### Which of the crystals that contain cobalt has the density I want?

Using MACE-MPA-0 in MACE, I searched 10 crystals that contain cobalt for a density of 7.53 g/cm³, within 0.20 g/cm³, one calculation at a time. The mean atomic mass is already known for all candidates, as listed here:

| candidate | structure | mean atomic mass (u) |
|---|---|---|
| CoMoB | P-62m | 55.2 |
| Zr2Co3Os | R-3m | 91.6 |
| CrCoO3 | R32 | 31.8 |
| Al4CoCu | I422 | 38.4 |
| MnCo3Pd2Pt2 | Pmmm | 104.3 |
| Zr4CoNi3Si4 | Pm | 59.4 |
| HfCoSi | half-Heusler | 88.5 |
| CoRu3Si2Ge2 | Pm | 70.4 |
| CoNiSi | P3m1 | 48.6 |
| CoCu | Cmmm | 61.2 |

For crystals that contain cobalt, earlier results show a clear tendency: a higher mean atomic mass mostly comes with a higher density. I let this guide the choice.

I began with CoRu3Si2Ge2 and got 8.38 g/cm³. Since the value is too high, I chose CoCu, with a mean atomic mass of 61.2 u, which is lower. The result is 8.79 g/cm³. Against the rule of thumb, the result for CoCu drifted away from the target. The mean atomic mass alone does not decide, and I went on. Since the value is too high, I chose CoMoB, with a mean atomic mass of 55.2 u, which is lower. The result is 8.99 g/cm³. With CoMoB, the value went the wrong way despite the rule of thumb. Clearly the mean atomic mass is not the whole story, and the search continues. Since the value is too high, I chose Al4CoCu, with a mean atomic mass of 38.4 u, which is lower. The result is 4.49 g/cm³. Drawing a straight line through the last two results, I expect the target near a mean atomic mass of 49.7 u. The closest candidate left is CoNiSi, at 48.6 u, which gives 7.51 g/cm³. With this, the search is over: this crystal is the one I was after.